This part of the data set asks at which pressure the lattice parameter a of InTe (rock salt) reaches 6.15 Å, within 0.01 Å. The answer comes from calculations with PBE in VASP 6.6.1. Calculations exist at 0, 1, 2, 3 and 4 GPa. Settings in between were not run.

At 2 GPa, the first calculation gives 6.19 Å.

We know that pressure usually shortens the lattice parameters. With the value so far too high, the next run is placed at 3 GPa. It gives 6.15 Å.

Since this falls within the tolerance, the search is complete.